At which strain along [0001] under uniaxial stress does the effective hole mass of Mo2SeS3 (P3m1) equal 0.681 mₑ, within 0.007 mₑ? The question is answered by PBE+D3(BJ) calculations in VASP 6.6.1. Calculations can be carried out only at the following settings: -3, -2, -1 and 0 %.

The search begins at 0 %, where the result is 0.785 mₑ. At the limit of the range the value obtained was higher than required. The search therefore moves inward to -1 %, for which the calculation gives 0.733 mₑ.

The straight line through the two most recent points crosses the target at about -2.0 %. A run at -2 %, the nearest available setting, gives 0.685 mₑ. This result lies within the tolerance, and the search ended.